# Tuning the band gap of AlN (rock salt) by varying the share of Al replaced by Ga

At which share of Al replaced by Ga does the band gap of AlN (rock salt) come to 1.8 eV, within 0.2 eV? We answered this with WC calculations in FLEUR MaX-R8.1. All structures were first relaxed with PBEsol. Only 0, 25, 50, 75 and 100 % are available as settings for the runs.

The run at 75 % gives 0.8 eV. The value is too low, and one run does not show which way to go. A run at 50 % gives 1.0 eV. The value moved toward the target but did not reach it. The next run, at 25 %, gives 1.8 eV. The search stops here, since the result matches 1.8 eV within the tolerance.